The density of SnSiO4 (Cmmm) as a function of strain along [100] under uniaxial stress: locating a target value

This protocol describes a search for the strain along [100] under uniaxial stress at which the density of SnSiO4 (Cmmm) equals 5.63 g/cm³ within 0.01 g/cm³. All runs use PBE+D3 in SIESTA. For this question, only the settings -1.6, -0.8, 0, +0.8 and +1.6 % are open to us in the runs.

The starting point is 0 %, with a result of 5.69 g/cm³.

Known from physics: stretching a crystal usually lowers its density. With the current value too high, the search moves to +1.6 % and obtains 5.63 g/cm³.

The target is reached within the tolerance after two runs, and the search is complete.